Aim: the share of Br replaced by I that brings the band gap of CsPbBr3 (cubic perovskite) to 1.98 eV, within 0.03 eV. Method: r2SCAN in VASP 6.6.1. I can run the calculations only at the following settings: 0, 16.7, 66.7, 83.3 and 100 %.

Run 1 is at 66.7 %. It gives 1.74 eV. The result falls short of the target. To see which way to move, I make a second run at 16.7 %, which gives 1.91 eV. The direction was right, but the step too short. At 0 %, further on, the result is 2.04 eV. I stop here with no setting inside the tolerance. The results for the adjacent settings 0 % and 16.7 % lie on either side of 1.98 eV. Of these, 0 % comes closer, at 2.04 eV. Interpolating linearly between them, I would expect the target at about 8 %.